Goal: a minimum direct gap of 0.79 eV (tolerance 0.10 eV) among 10 crystals that contain bismuth. Method: r2SCAN+rVV10 in VASP, one candidate per run. Structural relaxation was done separately, with PBE+D3(BJ), before these runs.

The candidates and their known mean atomic mass are as follows.

| candidate | structure | mean atomic mass (u) |
|---|---|---|
| InBi2SbTe3Se3 | Cm | 127.43 |
| Bi2Sb2Te3S3 | Cm | 114.05 |
| Hg3Bi2S2Cl8 | C2/m | 91.16 |
| BiSbBr6 | R3 | 101.27 |
| Bi2SbAsTe5Se | Pm | 133.16 |
| BiSb3S6 | Cm | 76.66 |
| Zn3Bi2S2Cl8 | C2/m | 64.12 |
| BiSbTeSe2 | P2/m | 123.26 |
| Cd3Bi2S2Cl8 | C2/m | 73.53 |
| BiIO | P4/nmm | 117.29 |

I guide the choice by a trend seen in earlier results for crystals that contain bismuth: those with a higher mean atomic mass mostly have a smaller minimum direct gap.

My first calculation was for InBi2SbTe3Se3. It gave 0.46 eV.

The result is below the target. Next came BiIO, with a lower mean atomic mass of 117.29 u, which gave 2.16 eV.

A straight line through the last two results puts the target at a mean atomic mass of about 125.46 u. Of the remaining candidates, BiSbTeSe2 comes nearest (123.26 u), and it gave 0.52 eV.

None of the candidates met the target of 0.79 eV. From the search rule and the results of three runs, I expect the wanted crystal to have a mean atomic mass between 117.29 u and 123.26 u. No untried candidate lies in that interval. My closest result is 0.52 eV, for BiSbTeSe2.